The volume per atom of TiSi2 (Fddd) as a function of pressure

Using PBE in VASP, we looked for the pressure at which the volume per atom of TiSi2 (Fddd) comes to 13.987 Å³, allowing a deviation of 0.030 Å³. Calculations are available only at 0, 2, 4 and 6 GPa, so the answer is limited to these settings.

The search began at 0 GPa, where the value is 14.173 Å³. So far the result is too high. Because pressure lowers the volume per atom, the search continued with 2 GPa and obtained 13.978 Å³. With this the target of 13.987 Å³ is met within the tolerance, and the search is complete.